Tuning the band gap of InAs (zinc blende) by share of In replaced by Ga

I look for the share of In replaced by Ga that gives InAs (zinc blende) a band gap of 0.51 eV, within 0.04 eV. Method: HSE03, run in VASP. The geometries come from an earlier PBEsol relaxation. The available settings are 0, 25, 50, 75 and 100 %, and nothing in between.

At 25 % the result is 0.42 eV.
Below the target. To find the direction, I add a run at 0 %. It gives 0.27 eV.
A straight line through the last two runs reaches the target at about 40 %. The nearest setting available is 50 %, which gives 0.53 eV.
This is close enough to 0.51 eV. The search ends after three runs.